My target is a band gap of 0.32 eV for InTlTeSe (Ima2), with a tolerance of 0.01 eV. I vary the biaxial strain in the (010) plane and calculate each setting with PBE in VASP. The crystal structures used here had already been relaxed with PBEsol before I ran these calculations. Runs are possible only at -2, -1, 0, +1 and +2 %, so the answer has to come from these settings.

My first calculation was at 0 %. The result is 0.40 eV.

The value is too high so far. With only one point the direction is unknown, so next I calculated at -2 % and got 0.32 eV. That is close enough to the target of 0.32 eV, and the search ends here.